To determine the biaxial strain in the (010) plane at which W3MoS8 (Imm2) attains a volume per atom of 17.66 Å³, within 0.04 Å³, a series of r2SCAN+D3(BJ) calculations was carried out in VASP. Only the settings -3, -2, -1 and 0 % can be examined, as the runs are restricted to these values.

A first run at 0 % produces 17.94 Å³. Because stretching a crystal usually gives it more volume, a result that is too high points to the side of the range where −2 % lies, and the run at that setting gave 17.36 Å³. From the last two runs, a linear estimate puts the target at roughly −1.0 %. The closest setting that can be used is −1 %, where the value is 17.65 Å³. That result falls within the tolerance, which brought the search to an end.